The aim is to find which of 10 crystals of space group P-3m1 that contain oxygen has a density of 6.53 g/cm³, within 0.20 g/cm³. The density is calculated for one candidate at a time, with PBE in VASP 6.6.1. For all candidates, the mean atomic mass is known in advance. It is listed in the following table.

```
candidate	mean atomic mass (u)
In3O2	75.29
Sr3Al2O	55.47
Tb2GeO	101.62
Mg2GaO3	27.72
MgCd5O6	56.86
Na2Pd2O3	43.83
Sc2HfO2	60.08
HoO3	53.23
CeHf2O6	65.90
NaAl5O2	23.74
```

Earlier results for crystals of space group P-3m1 that contain oxygen point to a relation between mean atomic mass and density. A higher mean atomic mass mostly comes with a higher density. The search is guided by this relation.

The search starts with Sr3Al2O, which gives 3.55 g/cm³. A result that is too low calls for a higher mean atomic mass. The candidate Tb2GeO has 101.62 u. It yields 8.78 g/cm³. A straight line through the last two points indicates a mean atomic mass of about 81.77 u, and In3O2, whose mean atomic mass of 75.29 u is the nearest among the rest, returns 6.71 g/cm³. The result meets the target of 6.53 g/cm³ within the tolerance. This crystal is the one sought, and the search ends after three runs.